For GeSnC14 (P-4m2), a mean nearest-neighbour distance of 1.6430 Å is wanted, within 0.0010 Å. The pressure that gives it is found from GFN1-xTB calculations in tblite. No settings other than 0, 4, 8 and 16 GPa can be used for the runs.

At 0 GPa, a first value of 1.6538 Å is obtained. 8 GPa is chosen next. The reason is that the current value is too high and pressure usually brings the atoms closer together. The run at 8 GPa gives 1.6425 Å. The target of 1.6430 Å is therefore reached within the tolerance. The search stops here.